We ask which of 10 crystals that contain beryllium has a minimum direct gap of 3.431 eV, within 0.200 eV. We compute the minimum direct gap for one candidate at a time with rev-vdW-DF2 in VASP 6.6.1.

Earlier calculations give the formation energy of each candidate, as listed below.

| candidate | structure | formation energy (eV/atom) |
|---|---|---|
| BePbF4 | Pnma | −2.90 |
| BeS | wurtzite | −1.22 |
| BeCl2 | Ibam | −1.58 |
| BePbSeS | P3m1 | −0.55 |
| BeS | zinc blende | −1.23 |
| BePbS2 | P-6m2 | −0.60 |
| BePb4Se4S | I4mm | −0.45 |
| MnBePCl | Cm | −0.38 |
| BePbSeS | P6_3mc | −0.59 |
| BeS | P-3m1 | −1.09 |

Previous results on crystals that contain beryllium indicate that the minimum direct gap is mostly smaller where the formation energy is higher. The search relies on this trend.

The search begins with MnBePCl. Its minimum direct gap is 0.473 eV. This falls short of the target. The next candidate has a lower formation energy. We choose BeS (wurtzite), with −1.22 eV/atom, which yields 5.149 eV. A linear estimate from the last two results suggests a formation energy near −0.91 eV/atom. The closest remaining candidate is BeS (P-3m1), with −1.09 eV/atom. Its result is 4.719 eV. Since the value is above the target, we try BePbS2, with a higher formation energy of −0.60 eV/atom. This gives 0.814 eV. The search ends without a match. The results so far and the search rule place the wanted crystal at a formation energy between −1.09 eV/atom and −0.60 eV/atom. No untried candidate has a formation energy in that range. The closest result was that of BeS (P-3m1), at 4.719 eV.